Screening of crystals that contain zirconium for a target density of states near the Fermi level

Among 13 crystals that contain zirconium, a crystal with a density of states near the Fermi level of 0.40 states/eV per atom, within 0.03 states/eV per atom, is sought. Candidates are calculated one after the other with PBE in ABINIT 10.8.3. Relaxation of the crystal structures was carried out earlier with PBEsol.

The following table gives the mean atomic mass, already known, for each candidate.

```
candidate,structure,mean atomic mass (u)
Zr4AlSn,P-6m2,85.1
Zr2Hf2C3N,R-3m,73.7
ZrP2,P6/mmm,51.1
ZrHfN2,P4/mmm,74.4
ZrNbN2,P-6m2,53.0
Zr4AlGe,P-6m2,77.4
Zr2Mo2C3N,R-3m,53.0
Zr2Ti2VN5,R-3m,39.9
ZrS,rock salt,61.6
Zr4AlPb,P-6m2,99.8
ZrMoC,P31m,66.4
ZrNbC2,R-3m,52.0
ZrB2,P6/mmm,37.6
```

Among crystals that contain zirconium, a higher mean atomic mass has mostly been found together with a higher density of states near the Fermi level in earlier results. The choice of the next candidate is guided by this.

A first calculation was made for ZrNbC2, giving 0.31 states/eV per atom.

Since the result was too low, ZrS was chosen next for its higher mean atomic mass of 61.6 u. A value of 0.63 states/eV per atom was obtained.

The last result lies above the target, which points to a crystal with a lower mean atomic mass. ZrNbN2, at 53.0 u, produces 0.42 states/eV per atom.

This crystal is therefore taken to be the one sought, and the search is concluded after three runs.